At what thickness of a hydrogen-capped film with (10-10) faces does the minimum direct gap of SiC (wurtzite) come to 3.979 eV, within 0.030 eV? Calculations with r2SCAN in VASP provide the answer. The structures used here had previously been relaxed with PBEsol. I could run the calculations only at the following settings: 5.3, 8, 10.7 and 13.3 Å.

I began at 13.3 Å, which gave 3.403 eV. At the extreme setting used first, the result came out too low. This left settings on one side only, and the following run, at 10.7 Å, gave 3.484 eV. The last step went the right way but not far enough, so I continued to 5.3 Å, which gave 3.975 eV. With this value inside the tolerance, I ended the search, having made three runs.

All of the calculations discussed above are summarised in the following table in order of execution.

<table>
<tr><th>thickness (Å)</th><th>minimum direct gap (eV)</th></tr>
<tr><td>13.3</td><td>3.403</td></tr>
<tr><td>10.7</td><td>3.484</td></tr>
<tr><td>5.3</td><td>3.975</td></tr>
</table>